Task: pick out, from 13 films that contain sodium, one with an ionisation energy of 4.909 eV (within 0.200 eV). The ionisation energy comes from r2SCAN runs in the unnamed plane-wave code, one crystal per run.

Earlier calculations give the band gap of each candidate. They are listed below.

| candidate | crystal structure | film | band gap (eV) |
|---|---|---|---|
| NaNbO3(11-20) | R3c | 11.0 Å | 3.0 |
| NaSnP(11-20) | P6_3mc | 5.9 Å | 1.2 |
| NaCoO2(11-20) | R-3m | 10.1 Å | 0.5 |
| Na2LiRh3O6(010) | C2/m | 14.1 Å | 0.2 |
| NaCdSb(010) | Pnma | 7.1 Å | 0.7 |
| Na2HfZnO4(010) | C2/m | 4.7 Å | 1.6 |
| K2NaAlF6(110) | Fm-3m | 5.7 Å | 6.3 |
| Na2Be2O3(001) | P2_1/c | 9.8 Å | 3.7 |
| NaBiS2(11-20) | R-3m | 4.0 Å | 2.6 |
| Na3Ag2Cl5(010) | Immm | 8.3 Å | 2.8 |
| NaLiCl2(11-20) | R-3m | 11.3 Å | 5.6 |
| NaLuSeS(100) | I4_1md | 11.2 Å | 2.6 |
| NaIO4(001) | I4_1/a | 5.7 Å | 3.1 |

We use a rule from earlier results for films that contain sodium. A larger band gap usually comes with a higher ionisation energy. This guides the choice.

The first candidate is Na2LiRh3O6(010). Its ionisation energy comes out at 3.615 eV.

The value falls short. We choose Na2HfZnO4(010) next, since its band gap, 1.6 eV, is larger. It gives 4.101 eV.

Drawing a straight line through the last two results suggests a band gap of about 3.9 eV. Next is Na2Be2O3(001), which comes nearest with 3.7 eV. It returns 4.913 eV.

This is the crystal we were looking for.